**Determination of the biaxial strain in the (001) plane at which Al2GaIn2P5 (Cm) attains a specified volume per atom**

At which biaxial strain in the (001) plane does the volume per atom of Al2GaIn2P5 (Cm) come to 22.86 Å³, to within 0.05 Å³? This is answered here by MACE-MPA-0 calculations using MACE 0.3.16. Only the settings -3, -2, -1 and 0 % can be used for runs.

Starting at 0 %, the calculation yields 22.99 Å³.

Because stretching a crystal usually gives it more volume, a value that is too high indicates on which side the search should continue. Accordingly, -1 % is tried next, and 22.75 Å³ is obtained. The search ends without a suitable setting. The neighbouring settings -1 % and 0 % give results on either side of the target, 22.86 Å³, and both lie outside the tolerance. The nearest result, 22.75 Å³, belongs to -1 %. Linear interpolation places the target at about -0.5 %.